### Finding the right strain along [1-100] under uniaxial stress for a chosen volume per atom in HfSe2 (CdI2 type)

The task is to find the strain along [1-100] under uniaxial stress at which HfSe2 (CdI2 type) has a volume per atom of 25.418 Å³, within 0.030 Å³, using r2SCAN+rVV10 calculations in VASP. Runs are possible at 0, +1.5, +3 and +4.5 %, and at no other settings.

Starting at 0 %, the calculation gives 25.190 Å³.

It is well established that stretching a crystal usually gives it more volume. Given that the current value is too low, +1.5 % is the natural next choice, and it yields 25.423 Å³. That meets the target within the tolerance, so no further runs are needed.